**Picking a crystal by density of states near the Fermi level among crystals of space group Imm2**

We search 16 crystals of space group Imm2 for a density of states near the Fermi level of 0.13 states/eV per atom, within 0.03 states/eV per atom, using SCAN calculations in VASP, one candidate after another. Structures were not relaxed with the method used here but earlier, with PBEsol.

Known in advance is the mean atomic mass of each candidate, as listed here:

| candidate | mean atomic mass (u) |
|---|---|
| AlGaAuSb3 | 110 |
| Zr2HfNb2C2N3 | 61 |
| GaIn2As2N | 77 |
| InAgSn | 114 |
| NaLiGe2 | 44 |
| InAgBi | 144 |
| AlGaSb3As | 89 |
| Al3AsN2 | 31 |
| Zr4HfCN4 | 61 |
| InSbTe2Se | 114 |
| HfMo4CN4 | 63 |
| AlIn2AsN2 | 60 |
| SbAsTe2Se | 106 |
| CoRu3 | 91 |
| VNiPt | 102 |
| Co2CuRu | 71 |

In earlier results for crystals of space group Imm2, crystals with a higher mean atomic mass mostly show a higher density of states near the Fermi level. That is the rule used here to select candidates. First, Zr2HfNb2C2N3 is calculated, giving 0.30 states/eV per atom. That is too high, so the next candidate should have a lower mean atomic mass: NaLiGe2, with 44 u. It gives 0.11 states/eV per atom. Since the result lies within the tolerance, the search is over and this crystal is the one sought.